To find out which biaxial strain in the (001) plane brought the band gap of ZnTe (zinc blende) to 1.73 eV (within 0.01 eV), I did a series of calculations in GPAW with rSCAN. The calculations could only be run at -0.8, 0, +0.8 and +1.6 %.

I started at 0 %, which gave 1.82 eV. This was too high. With only one result I could not tell which way to move, so the second run was at +0.8 %, giving 1.73 eV. That matched the target of 1.73 eV within the tolerance, so I stopped.